Among 10 crystals that contain thallium, we look for one whose minimum direct gap comes to 3.7 eV, allowing 0.1 eV either way. We calculate the minimum direct gap with PBEsol in GPAW 26.7.0, one crystal at a time.

For each candidate, the mean atomic mass is already available. The table below lists it.

| candidate | structure | mean atomic mass (u) |
|---|---|---|
| LaTa2TlO7 | P4/mmm | 74 |
| RbTlO | P4/nmm | 102 |
| VTl3Se4 | I-43m | 122 |
| Tl3Cu5O4 | Cm | 83 |
| NaTlGeF6 | F-43m | 46 |
| Mg2AlTlCl8 | Cmmm | 47 |
| Tl2TeO3 | C2/m | 97 |
| TlCl | CsCl type | 120 |
| NaTlCl2 | P4/mmm | 75 |
| Rb2TlSbCl6 | Fm-3m | 71 |

Earlier calculations on crystals that contain thallium show a trend that guides our choice: crystals of this kind with a higher mean atomic mass mostly have a smaller minimum direct gap.

1. To begin, we calculate NaTlGeF6 and obtain a minimum direct gap of 5.1 eV.
2. Since the value exceeds the target, the next candidate should have a higher mean atomic mass. The calculation for LaTa2TlO7, whose mean atomic mass is 74 u, gives 2.3 eV.
3. Too low. So the next pick has a lower mean atomic mass. Mg2AlTlCl8, with 47 u, gives 3.7 eV.

That is within the tolerance, which means we have found the crystal we wanted.